Here's the question. At what biaxial strain in the (001) plane does the minimum direct gap of Mo2Se3S (Pmn2_1) reach 1.33 eV, within 0.01 eV? We answer it with r2SCAN+rVV10 calculations in VASP. The geometries here were relaxed with r2SCAN+D3(BJ) first. These calculations used them as they were. The choices are -2.4, -1.6, -0.8 and 0 %. Those are the only settings we can run.

We start at 0 %. That gives 1.37 eV. The first run used the extreme setting. Its value came out too high. That leaves one direction. We try -0.8 % and get 1.33 eV. Close enough to 1.33 eV. We can stop.